### Finding the strain along [001] under uniaxial stress that gives Nb2O5 (Cmmm) the mean nearest-neighbour distance we want

I searched for the strain along [001] under uniaxial stress at which the mean nearest-neighbour distance of Nb2O5 (Cmmm) is 1.9367 Å, give or take 0.0007 Å, using PET-OMAD-S in UPET 0.3.1. Runs are possible at -1, 0, +1 and +2 % and at no setting in between.

Starting at 0 %, the calculation gave 1.9323 Å.

With the current value too low, and given that stretching a crystal usually moves its atoms apart, the sensible next step was +1 %. It produced 1.9367 Å.

With that, the target of 1.9367 Å is met within the tolerance, and the search is done.